Which of 12 crystals of space group P6_3/mmc has a band gap of 1.952 eV, within 0.060 eV? To find out, we run WC calculations in SIESTA, one candidate per run. We can write down the mean nearest-neighbour distance for each candidate, since earlier calculations already give it:

| candidate | mean nearest-neighbour distance (Å) |
|---|---|
| ZrAlNi2 | 2.4987 |
| Li3P | 2.4917 |
| Li3Sb | 2.7051 |
| AlCuO2 | 1.8742 |
| Ba3BiN | 2.8953 |
| ZrAs | 2.6880 |
| Zr2InC | 2.5072 |
| Li3As | 2.5561 |
| HfTiSi | 2.6666 |
| Li3N | 2.0669 |
| AlAgO2 | 1.9711 |
| RbTlTe2 | 3.2245 |

Because earlier results for crystals of space group P6_3/mmc show a larger mean nearest-neighbour distance mostly paired with a smaller band gap, the mean nearest-neighbour distance guides which candidate to try.

First up is RbTlTe2, at 0.000 eV. Below the target. Next is Li3N, whose mean nearest-neighbour distance is smaller at 2.0669 Å, giving 1.280 eV. This undershoots. The search turns to AlCuO2, whose mean nearest-neighbour distance is smaller at 1.8742 Å. The result is 1.951 eV. The crystal AlCuO2 meets the target with 1.951 eV, after three runs.